### Finding the strain along [100] under uniaxial stress at which Cu3AuGe4 (P2/m) has the density we want

The goal is a density of 8.642 g/cm³ for Cu3AuGe4 (P2/m), within 0.010 g/cm³. We look for the strain along [100] under uniaxial stress that gives it. The runs use PBEsol in GPAW. There are runs at -3, -1.5, 0, +1.5 and +3 %. Those are the only settings we can use.

The first run is at 0 %. It gives 8.675 g/cm³.

Right now we are too high. From physics, stretching a crystal usually lowers its density. So the next run should use +1.5 %. That run gives 8.623 g/cm³. The target 8.642 g/cm³ is between two neighbouring settings, 0 % and +1.5 %. Each result is outside the tolerance. The closer of the two is +1.5 %, which gives 8.623 g/cm³. If we connect the two results with a straight line, it reaches the target at about +1.0 %.